**On the choice of biaxial strain in the (001) plane that gives SnPb2SeS2 (Imm2) a desired in-plane stress**

We ask what biaxial strain in the (001) plane brings the in-plane stress of SnPb2SeS2 (Imm2) to −1.545 GPa, allowing a deviation of 0.300 GPa. The answer is sought through calculations with PBEsol in Quantum ESPRESSO. Only the settings -3, -1.5, +1.5 and +3 % are open to calculation, which means that the value in question has to be located within this fixed set.

We begin at +3 %, where the calculation gives 2.817 GPa. It is known that more stretching needs more tensile stress. With the current value too high, this fixes the side on which the search must continue, and the run with +1.5 % returned 1.465 GPa. Drawing a straight line through the last two points, one expects the target near −1.8 %. The run at −1.5 %, the nearest setting to this, yields −1.720 GPa. This meets the target −1.545 GPa within the tolerance, which concludes the search after three runs.

The runs described above are collected in the following table in the order in which they were carried out.

| strain (%) | in-plane stress (GPa) |
|---|---|
| 3 | 2.817 |
| 1.5 | 1.465 |
| −1.5 | −1.720 |